### Screening crystals that contain niobium for a target volume per atom

Calculations with PBE in the unnamed code, done for one candidate at a time, are used to find which of 10 crystals that contain niobium has a volume per atom of 29.36 Å³, within 0.50 Å³.

The mean atomic mass, already known, is listed for each candidate below.

| candidate | mean atomic mass (u) |
|---|---|
| NbC4 (Pm-3m) | 28.2 |
| Nb2H3 (R-3c) | 37.8 |
| Nb3B5 (P4mm) | 41.6 |
| Nb2Br (R3m) | 88.6 |
| Nb2PdSe4 (Pmma) | 86.9 |
| NbMo2Te6 (R-3) | 116.7 |
| NbAs (rock salt) | 83.9 |
| Na2Nb (cubic Laves) | 46.3 |
| NbP (I4_1md) | 61.9 |
| Nb2B (antifluorite) | 65.5 |

In earlier results for crystals that contain niobium, those with a higher mean atomic mass were mostly the ones with a larger volume per atom. This is used to pick the next candidate.

Starting with Nb2H3, the calculation gives 8.88 Å³. Too low. Moving to a higher mean atomic mass, the next choice is NbMo2Te6 (116.7 u), which yields 29.32 Å³. This is the crystal that was looked for, and the search ends here.